**Screening of crystals that contain platinum for a target mean nearest-neighbour distance**

From 12 crystals that contain platinum, a crystal with a mean nearest-neighbour distance of 1.95 Å, within 0.03 Å, was sought. Each candidate was calculated individually with WC in SIESTA 5.4.2.

Known values of the mean atomic mass for all candidates were as follows.

| candidate | structure | mean atomic mass (u) |
|---|---|---|
| Pt3Ru | Cu3Au type | 171.6 |
| NiPtSi | half-Heusler | 94.0 |
| PtAs2O6 | P-31m | 49.0 |
| NbPt | CsCl type | 144.0 |
| Cu3PtAs2 | P-4m2 | 89.3 |
| CoPt | P4/mmm | 127.0 |
| PtSn2 | fluorite | 144.2 |
| CoPtSi2 | Pmn2_1 | 77.5 |
| Fe3NiPt2 | P4/mmm | 102.7 |
| LaPt2 | cubic Laves | 176.4 |
| Rb2Pt3S4 | Fmmm | 98.3 |
| Ca2Pt3O8 | R-3m | 61.0 |

Among crystals that contain platinum, earlier results showed that the mean nearest-neighbour distance was mostly larger where the mean atomic mass was higher, and candidates were chosen accordingly.

The initial candidate, Fe3NiPt2, gave a mean nearest-neighbour distance of 2.50 Å. The result was too high, so a crystal with a lower mean atomic mass was chosen next: PtAs2O6, with a mean atomic mass of 49.0 u. It gave 1.95 Å. This value agreed with the target of 1.95 Å within the tolerance, and the crystal was taken as the one sought.